This section searches 11 point defects in crystals that contain nitrogen for a crystal with a change in volume per atom of -1.3 %, allowing a deviation of 0.2 %. Calculations with PET-OMat-S in UPET 0.3.1 are carried out for one candidate after another.

The table below lists the distance to the site's neighbours of each candidate, taken from earlier calculations.

```
candidate	crystal structure	defect	mean distance to neighbours (Å)
YScAl4N6	Cm	C-doped, cell of 36 atoms	2.000
In4AsN3	P-43m	P-doped, cell of 32 atoms	2.565
TiMo3C2N2	P-3m1	Ge-doped, cell of 32 atoms	2.371
Ti2InN	P6_3/mmc	Hf-doped, cell of 32 atoms	2.188
YSc4InN6	Cm	Sn-doped, cell of 24 atoms	2.302
ScAlIn3N5	R3m	O-doped, cell of 30 atoms	2.212
CdGeN2	R3m	Al-doped, cell of 28 atoms	1.918
ZrHfTiN3	P3m1	Nb-doped, cell of 24 atoms	2.250
Hf2CN	R-3m	12.5% Sn	2.337
AlGa2N3	P3m1	P-doped, cell of 36 atoms	2.249
Sc2Al2InN5	R-3m	16.7% Mg	2.233
```

The choice is guided by earlier results for point defects in crystals that contain nitrogen, in which a larger distance to the site's neighbours was mostly accompanied by a larger change in volume per atom.

1. For the first candidate, Sn-doped YSc4InN6, the calculated change in volume per atom is 1.0 %.
2. Because the last result is too high, the search moves to a crystal with a smaller distance to the site's neighbours, namely C-doped YScAl4N6 (2.000 Å). The result is 0.9 %.
3. Since the result is above the target, a crystal with a smaller distance to the site's neighbours is chosen next. This is Al-doped CdGeN2, whose distance to the site's neighbours is 1.918 Å, and its result is -2.6 %.

The search ended without a match. Judging from the results so far and the rule that guided the search, the sought crystal should have a distance to the site's neighbours between 1.918 Å and 2.000 Å, but none of the untried candidates falls in that range. The closest result, -2.6 %, belonged to Al-doped CdGeN2.